Among 12 crystals of space group Amm2 that contain nickel, we look for a density of states near the Fermi level of 0.819 states/eV per atom. A deviation of up to 0.020 states/eV per atom is accepted. Candidates are calculated one by one with PBEsol, using Quantum ESPRESSO.

Here is the mean nearest-neighbour distance for each candidate, taken from earlier calculations.

| candidate | mean nearest-neighbour distance (Å) |
|---|---|
| Fe3CoNiPd | 2.4830 |
| Ti5NiSi2B | 2.3767 |
| SrTiZnNi2 | 2.4753 |
| TiAl2CoNi2 | 2.4167 |
| YNiC2 | 1.8175 |
| CoNi2Pd3 | 2.5423 |
| Zr2NiPt | 2.6942 |
| Mn3Ni2AgP3 | 2.2530 |
| LaNiC2 | 1.8635 |
| NiCuBC | 1.8232 |
| Hf2NiCu | 2.6122 |
| Fe2Co2NiPt | 2.4997 |

Among crystals of space group Amm2 that contain nickel, earlier results link mean nearest-neighbour distance and density of states near the Fermi level: those with a larger mean nearest-neighbour distance mostly have a higher density of states near the Fermi level. This helps us pick. The first candidate is CoNi2Pd3. Its density of states near the Fermi level comes out at 1.449 states/eV per atom. Too high. We move to a smaller mean nearest-neighbour distance and pick NiCuBC, whose mean nearest-neighbour distance is 1.8232 Å. This gives 0.357 states/eV per atom. This is too low. So the next crystal should have a larger mean nearest-neighbour distance. We take Mn3Ni2AgP3, with mean nearest-neighbour distance 2.2530 Å. It gives 0.637 states/eV per atom. A straight line through the last two results puts the target at a mean nearest-neighbour distance of about 2.5324 Å. Of the remaining candidates, Fe2Co2NiPt comes nearest (2.4997 Å). It gives 0.850 states/eV per atom. From a straight line through the two most recent points, a mean nearest-neighbour distance of about 2.4638 Å is expected to meet the target. Among those left, SrTiZnNi2 (2.4753 Å) is nearest, and its result is 0.823 states/eV per atom. So this is the crystal we were looking for.